A maximum zone-centre phonon frequency without LO shift of 268 cm⁻¹, within 20 cm⁻¹, is sought among 13 crystals of three elements. For this purpose, the candidates are calculated individually with MACE 0.3.16 at the MACE-MPA-0 level.

The candidates are listed below together with their mean atomic masses, which are known in advance.

| candidate | mean atomic mass (u) |
|---|---|
| BaTiO3 (cubic perovskite) | 46.6 |
| SnSiO4 (Cmmm) | 35.1 |
| CdBi2O6 (P4_2/mnm) | 69.6 |
| Cd2SeS (R3m) | 84.0 |
| AlFe2Cu (Pmmm) | 50.6 |
| NdAgO2 (I4_1/amd) | 71.0 |
| HfVO4 (P-42_1m) | 48.9 |
| Zn2GaNi3 (P4/mmm) | 62.8 |
| Co4Ni5Pd (P4/m) | 63.6 |
| ZnIrAs2 (R3m) | 101.9 |
| CoRuSi2 (P4/mmm) | 54.0 |
| SiPbO3 (cubic perovskite) | 56.7 |
| Al2NiCu (P4mm) | 44.1 |

Earlier results for crystals of three elements show that those with a higher mean atomic mass mostly have a lower maximum zone-centre phonon frequency without LO shift. This was used to guide the choice of candidates.

A first calculation is performed for BaTiO3 and yields a maximum zone-centre phonon frequency without LO shift of 444 cm⁻¹. A crystal with a higher mean atomic mass is required because the result lies above the target. Co4Ni5Pd, with a mean atomic mass of 63.6 u, is calculated next and gives 268 cm⁻¹. This is within the tolerance of the target, 268 cm⁻¹, and this crystal is therefore identified as the one sought. The search ended after two runs.